The search looks among 12 crystals of space group C2/c for one with a mean nearest-neighbour distance of 3.2018 Å, to within 0.0600 Å. Candidates are calculated one after the other with PET-OMAD-S in UPET 0.3.1. The table below gives the mean atomic mass of every candidate, which is known in advance.

\begin{tabular}{lr}
\hline
candidate & mean atomic mass (u) \\
\hline
Ti3CN2 & 31 \\
K2Bi4S7 & 88 \\
Rb3Bi2 & 135 \\
K2Sb4S7 & 61 \\
LaB3O6 & 27 \\
BaN2 & 55 \\
K2As4S7 & 46 \\
BaC2 & 54 \\
Na3Bi2 & 97 \\
Bi2Te3 & 160 \\
Si2SnO6 & 30 \\
In2O3 & 56 \\
\hline
\end{tabular}

The choice is guided by a trend seen in earlier results for crystals of space group C2/c: those with a higher mean atomic mass mostly show a larger mean nearest-neighbour distance.

The first candidate is BaC2, with a mean nearest-neighbour distance of 1.8167 Å. That is too low, so a crystal with a higher mean atomic mass comes next: Rb3Bi2, whose mean atomic mass is 135 u. It gives 3.4149 Å. The result is above the target. The next candidate, Na3Bi2, has a lower mean atomic mass of 97 u and gives 3.1790 Å. This is the crystal the search was looking for, found after three runs.